### Reaching a target ionisation energy in ZnCdSe2 (P3m1) by adjusting the thickness of a film with (11-20) faces

For ZnCdSe2 (P3m1), the aim is an ionisation energy of 6.444 eV, within 0.009 eV. The thickness of a film with (11-20) faces is varied, and each setting is calculated with HSE06@PBE in GPAW 26.7.0. The geometries used here come from an earlier relaxation with r2SCAN. Runs can be carried out at 6.2, 8.2, 10.3 and 12.4 Å, and at no other setting.

The search begins at 6.2 Å, which yields 6.468 eV.

The first run used an extreme setting, and its value was too high. Only settings on one side therefore remain. The next run uses 8.2 Å. It gives 6.441 eV. This lies within the tolerance of the target, and the search ends.